The question addressed here is at which pressure the volume per atom of H2C7S6 (P-1) reaches 13.629 Å³, within 0.100 Å³. It is answered by r2SCAN+D3(BJ) calculations in the unnamed code. The available runs are restricted to 0, 2, 4 and 6 GPa, and no intermediate settings can be computed.

Starting at 0 GPa, the calculation returns 15.152 Å³. The current value is too high. It is known that pressure lowers the volume per atom. The search therefore moves to 2 GPa, which yields 13.602 Å³. This value meets the target of 13.629 Å³ within the tolerance, and no further run is needed.